### Ga4SbAs2P (Pm): matching a target mean nearest-neighbour distance by varying the biaxial strain in the (100) plane

The question was at which biaxial strain in the (100) plane the mean nearest-neighbour distance of Ga4SbAs2P (Pm) reached 2.422 Å, within 0.001 Å. We answered it with PBEsol calculations in VASP. We could run the calculations at -1.5, -1, -0.5 and 0 % and at no other settings.

A first run at 0 % came out at 2.434 Å.

The current value was too high. The next step followed from the fact that stretching a crystal usually moves its atoms apart. We chose -1 %. It gave 2.422 Å.

The result was close enough to the target of 2.422 Å. The search ended after two runs.